For ScAlIn2N4 (Cm) I look for the strain along [100] under uniaxial stress that brings the effective hole mass to 1.468 mₑ, give or take 0.010 mₑ, using WC in SIESTA. Runs are possible at -2, -1, 0 and +1 % only, so I have to work with those points.

Starting point: 0 %, giving 1.354 mₑ. This falls short of the target. I do not yet know the direction, so the second run is at -1 %. Result: 1.264 mₑ. The linear estimate from the last two runs is about +1.3 %. Nearest setting available: +1 %. Result: 1.473 mₑ. This is close enough to 1.468 mₑ, and the search ends.